We search 12 gallium vacancies for a defect formation energy of 2.76 eV, allowing a tolerance of 0.30 eV. Each candidate is treated individually with VASP at the PBEsol level. The outward shift of the neighbours of each candidate, known from earlier calculations, is listed below.

| candidate | crystal structure | defect | mean outward shift of neighbours (Å) |
|---|---|---|---|
| Ga2SbP | P3m1 | Ga vacancy (next to 3 P and 1 Sb), cell of 35 atoms | -0.188 |
| AlGa2InO6 | R3 | Ga vacancy (site 2 of 2), cell of 39 atoms | 0.175 |
| AlGa2BSb4 | R3m | Ga vacancy (site 2 of 2), cell of 31 atoms | -0.322 |
| GaIn3P4 | P-43m | Ga vacancy, cell of 31 atoms | -0.203 |
| AlGaAsN | P3m1 | Ga vacancy (4-fold site), cell of 31 atoms | -0.369 |
| GaIn2N3 | Imm2 | Ga vacancy, cell of 29 atoms | 0.295 |
| Ga2SbAs | P-4m2 | Ga vacancy, cell of 31 atoms | -0.336 |
| GaInO3 | R3c | Ga vacancy, cell of 39 atoms | 0.189 |
| MgScGaO4 | Imma | Ga vacancy, cell of 27 atoms | 0.284 |
| GaCuS2 | R-3m | Ga vacancy, cell of 27 atoms | 0.206 |
| Ga6PN5 | P3m1 | Ga vacancy (site 6 of 6), cell of 35 atoms | 0.281 |
| Ga2CdO4 | spinel | Ga vacancy, cell of 27 atoms | 0.242 |

For gallium vacancies, prior data suggest that the outward shift of the neighbours and the defect formation energy rise together: a larger outward shift of the neighbours mostly coincides with a higher defect formation energy. This relation is used to guide the search. The first candidate is the Ga vacancy in AlGaAsN, with a calculated defect formation energy of -0.07 eV. The value lies below the target. The next candidate, the Ga vacancy in Ga2SbP, has a larger outward shift of the neighbours of -0.188 Å and gives 2.08 eV. This result is too low, so a crystal with a larger outward shift of the neighbours is chosen next: the Ga vacancy in AlGa2InO6, with an outward shift of the neighbours of 0.175 Å. It gives 9.41 eV. After three runs, no crystal satisfying the criterion was identified. The closest result is 2.08 eV for the Ga vacancy in Ga2SbP. According to the guiding rule and the data collected, the sought crystal should exhibit an outward shift of the neighbours between -0.188 Å and 0.175 Å, and none of the candidates not yet examined lies there.